Progress on finding the biaxial strain in the (100) plane that gives Mg6ZnO7 (C2/m) the wanted band gap

We have been determining, by calculation with r2SCAN+D3(BJ) in VASP, which biaxial strain in the (100) plane gives Mg6ZnO7 (C2/m) a band gap of 4.620 eV to within 0.010 eV. Structural relaxation had already been carried out with PBEsol before these values were calculated. Our runs are restricted to -1, -0.5, 0, +0.5 and +1 %, which means any answer must come from among these points.

Our starting point was 0 %, where the calculation gave 4.516 eV.
The result lay too low. To learn which way to move, we ran a second calculation at -0.5 %, giving 4.568 eV.
Following a straight line through the previous two results, we expected to meet the target at about -1.00 %. The closest available setting, -1 %, gave 4.618 eV.
This lies within the tolerance, so the search ended here after three runs.